## On the strain along [11-20] under uniaxial stress required for a chosen transverse strain in HfVSe3S (P3m1)

We determine the strain along [11-20] under uniaxial stress at which the transverse strain of HfVSe3S (P3m1) reaches 0.462 % to within 0.040 %, using PBE+D3(BJ) calculations in VASP. The settings considered here are limited to -2, -1, +1 and +2 %.

The search begins at +1 %, where the value is -0.202 %.

The present value is too low. Because a crystal that is stretched in one direction usually shrinks across it, the appropriate next setting is -2 %, and this yields 0.436 %.

The result agrees with 0.462 % to within the tolerance, so the search ends here, after two runs in total.